Using r2SCAN+rVV10 in VASP, the minimum direct gap is calculated for candidates from 12 crystals that contain indium in turn until one lies within 0.04 eV of 0.94 eV. The calculations use geometries relaxed earlier with r2SCAN+D3(BJ).

The candidates and their known mean atomic mass are as follows.

| candidate | mean atomic mass (u) |
|---|---|
| InSbTe2Se (R3m) | 114.15 |
| In4Bi2Te8Se (Cm) | 131.80 |
| In2Se3 (R-3m) | 93.31 |
| In2Te3 (Cmc2_1) | 122.49 |
| Ga4In4Se7S (P3m1) | 82.69 |
| InTeI (P2_1/c) | 123.11 |
| InB6N7 (Fmm2) | 19.84 |
| GaInSe2 (P-3m1) | 85.62 |
| In2Se3 (Cmc2_1) | 93.31 |
| InS (P-6m2) | 73.44 |
| In6Te2Se3S (Cm) | 101.09 |
| Ga3InSe4 (Cm) | 79.98 |

The candidates are crystals that contain indium. For such crystals that contain indium, earlier results link a higher mean atomic mass with a smaller minimum direct gap in most cases. The choice relies on this link. Starting with In2Se3 (R-3m), the result is 0.68 eV. Since the value is below the target, a crystal with a lower mean atomic mass is chosen next. This is GaInSe2 (85.62 u), which gives 0.91 eV. With this result the target of 0.94 eV is met, and the search stops after two runs.